Locating a required shear modulus among crystals of two elements

Among 12 crystals of two elements, we seek a shear modulus of 124 GPa, within 5 GPa. Each trial is one r2SCAN calculation in the unnamed code. Start from mean nearest-neighbour distance, known for each candidate from earlier calculations.

```
candidate	structure	mean nearest-neighbour distance (Å)
VSi2	I4/mmm	2.547
AuPt	CsCl type	2.773
SiGe	Cm	2.383
VO	Pm-3m	1.946
AlNi	CsCl type	2.480
Th5Sn3	P6_3/mcm	3.220
NbO2	I4_1/a	1.954
ThIr	Cmcm	2.900
TcO3	ReO3 type	1.866
TaRh3	Cu3Au type	2.732
Si5Ge3	P-43m	2.378
NiB	Cmcm	1.934
```

Guide: in earlier results for crystals of two elements, the shear modulus is mostly lower where the mean nearest-neighbour distance is larger.

Calculating NbO2 first yields a shear modulus of 91 GPa. To bring the value up, we choose a smaller mean nearest-neighbour distance. TcO3 has 1.866 Å and gives 127 GPa. This is the one looked for. It agrees with 124 GPa within the tolerance.